Finding the strain along [11-20] under uniaxial stress that gives BeTe (wurtzite) the wanted mean nearest-neighbour distance

We want to find the strain along [11-20] under uniaxial stress at which BeTe (wurtzite) has a mean nearest-neighbour distance of 2.404 Å, within 0.001 Å. The runs are done with GFN1-xTB in tblite 0.8.0. Keep in mind that calculations are available only at -0.75, 0, +0.75 and +1.5 %, so the answer has to be one of these settings.

Starting at +1.5 %, we find 2.407 Å. So far the result is too high. Recall that stretching a crystal usually moves its atoms apart. Following that, we try +0.75 % next and obtain 2.406 Å. Drawing a straight line through the last two results, we expect the target at about -0.75 %. The nearest setting we can use is -0.75 %, and it gives 2.399 Å. A straight line through the last two runs reaches the target at about +0.32 %. The nearest available setting is 0 %, which gives 2.404 Å. That is close enough to the target of 2.404 Å, and the search ends after four runs.